The biaxial strain in the (001) plane at which Si2GeN4 (Cc) reaches a target density

At which biaxial strain in the (001) plane does the density of Si2GeN4 (Cc) come to 4.38 g/cm³, within 0.01 g/cm³? We determine this with PET-OMAD-S in UPET 0.3.1. The available settings are -2, -1, 0, +1 and +2 %, and no others.

A first calculation at 0 % gives 4.32 g/cm³. The value so far is too low. Since stretching a crystal usually lowers its density, the next run moves to -1 %, which gives 4.38 g/cm³. The value falls within the tolerance, and the search concludes here.